The question is which of 12 crystals that contain potassium has a band gap of 2.0 eV, within 0.2 eV. I calculated the band gap one candidate at a time with r2SCAN in GPAW. I started from the mean atomic mass, which is known for all candidates:

```
candidate         structure  mean atomic mass (u)
K6NbSbSe8                R3                    68
K2YAgBr6              Fm-3m                    75
KTaS3      cubic perovskite                    63
RbK2ScCl6             Fm-3m                    42
KNbS3      cubic perovskite                    46
KAs4BrO6             P6/mmm                    43
K2SrC2O6               R-3m                    26
KAgO                 I4/mmm                    54
KLiS               P6_3/mmc                    26
KCdF3      cubic perovskite                    42
K3AuO                 Pm-3m                    66
KCl               CsCl type                    37
```

Earlier results for crystals that contain potassium suggest that the band gap is mostly smaller when the mean atomic mass is higher. That guided my choice. I started with KCl, which gives 5.8 eV. This is too high, so a crystal with a higher mean atomic mass is next: K6NbSbSe8, with 68 u. It gives 1.9 eV. That does it: K6NbSbSe8 gives 1.9 eV, close enough to 2.0 eV. It took two runs.